### Target density of CsSnBr3 (cubic perovskite) by varying the biaxial strain in the (110) plane

We searched for the biaxial strain in the (110) plane that brings the density of CsSnBr3 (cubic perovskite) to 4.072 g/cm³ within 0.004 g/cm³, using r2SCAN in VASP. No setting other than -1, -0.5, 0, +0.5 and +1 % can be run.

At -0.5 %, the starting value is 4.115 g/cm³. Because stretching a crystal usually lowers its density, a result that is too high points to +0.5 %. That run gives 4.070 g/cm³. That is within tolerance, so no further run is needed. The search took two runs.